### Finding the pressure that gives BaIBr (half-Heusler) its desired density

At which pressure does the density of BaIBr (half-Heusler) reach 5.39 g/cm³, within 0.05 g/cm³? Calculations with r2SCAN in VASP are used to answer this question. Calculations are available only at the following settings: 0, 2, 4 and 8 GPa.

Starting at 0 GPa gives a value of 4.34 g/cm³. It is well established that pressure raises the density. As the current result was too low, the setting 2 GPa was the sensible next choice, and it returned 4.66 g/cm³.

On a linear estimate from the last two runs, the target lies near 6.6 GPa. The nearest setting on offer is 8 GPa, with a result of 5.36 g/cm³. The result falls within the tolerance, which concludes the search.